The question is which of 15 crystals that contain cadmium has a shear modulus of 22.79 GPa, within 1.00 GPa. The shear modulus is calculated with PBEsol in ABINIT, for one candidate at a time.

The table below lists the volume per atom of each candidate. These values come from earlier calculations.

```
candidate                  volume per atom (Å³)
MgCdSe2 (P-4m2)                           27.12
Zn3CdSe2S2 (P3m1)                         22.12
Zn2CdTeS2 (P3m1)                          23.92
Be2CdS3 (I-4m2)                           17.21
CdS (zinc blende)                         24.73
CdPbSe2 (R-3m)                            25.22
Zn2CdS3 (I-4m2)                           20.91
CsCdF3 (cubic perovskite)                 17.80
CdSe (zinc blende)                        28.17
Zn2CdSe2S (I-4m2)                         23.01
CdTe (zinc blende)                        34.22
Zn3CdSeS3 (P3m1)                          21.30
Al2CdSe4 (I-4)                            25.27
AlGaCdS4 (I-4)                            22.15
CdMoSiO6 (P312)                           11.15
```

Earlier results for crystals that contain cadmium show that those with a larger volume per atom mostly have a lower shear modulus. This guides the choice. The search begins with CsCdF3, which gives 26.69 GPa. Since this is too high, Zn2CdS3 is chosen next. Its volume per atom, 20.91 Å³, is larger. It gives 27.15 GPa. The result for Zn2CdS3 moved away from the target. This goes against the rule of thumb. So the volume per atom is not all that counts. The search goes on. Being above the target, the result calls for a larger volume per atom. The next candidate, Zn2CdSe2S at 23.01 Å³, gives 24.23 GPa. By a linear estimate, the target needs a volume per atom of about 24.05 Å³. Among the remaining crystals, Zn2CdTeS2 is closest (23.92 Å³). It gives 23.20 GPa. Zn2CdTeS2 meets the target of 22.79 GPa with 23.20 GPa. The search took four runs.